Among 10 crystals of space group P3m1, the aim is to find one with a mean nearest-neighbour distance of 2.64 Å, within 0.03 Å, calculating one candidate at a time with r2SCAN in the unnamed code. Already known for all candidates, the mean atomic mass is collected in the table below.

```
candidate    mean atomic mass (u)
Zn8SO7                         42
Al6SbAs5                       55
V3WSi2C2                       52
Y2AlGaN4                       41
CdHg2Te2Se                    141
Mg6TeSe5                       56
Si5GeC4                        26
Mg2Cd2TeSe3                    80
BeCd5Se3S3                     75
TaSi2C3                        46
```

As earlier results for crystals of space group P3m1 show, those with a higher mean atomic mass tend to have a larger mean nearest-neighbour distance, which serves as a guide in choosing candidates.

First, Si5GeC4 is calculated, giving a mean nearest-neighbour distance of 1.93 Å. The result is too low, so the next candidate should have a higher mean atomic mass: Mg2Cd2TeSe3, at 80 u, which gives 2.63 Å. This crystal is therefore the one that was sought.